**Mean nearest-neighbour distance as a selection criterion within crystals of space group Amm2 that contain antimony**

We searched 10 crystals of space group Amm2 that contain antimony for one with a mean nearest-neighbour distance of 2.7644 Å, to within 0.0400 Å. Candidates were calculated one after the other with PET-MAD-S 1.6 in UPET. The table below lists the mean atomic mass of each candidate, which is already known.

| candidate | mean atomic mass (u) |
|---|---|
| AlGa3SbP3 | 56.4 |
| Ba3Mg2Ta3Sb10 | 123.4 |
| AlIn3Sb4 | 107.3 |
| TlSbF8 | 47.8 |
| TaVSb2O10 | 45.4 |
| Al3GaSb3P | 68.4 |
| AlGaIn2SbAs3 | 84.1 |
| Ga4SbAs3 | 78.2 |
| Ba3Mg2Zr3Sb10 | 108.4 |
| K4Ag2BiSb | 87.9 |

For crystals of space group Amm2 that contain antimony, earlier results indicate that the mean nearest-neighbour distance is mostly larger where the mean atomic mass is higher. The choice of candidates follows this trend.

Starting with TaVSb2O10, we obtain a mean nearest-neighbour distance of 1.8300 Å.

This is too low, so the next candidate should have a higher mean atomic mass. We chose AlIn3Sb4, with a mean atomic mass of 107.3 u, which gives 2.7501 Å.

The search is complete: this is the crystal being looked for.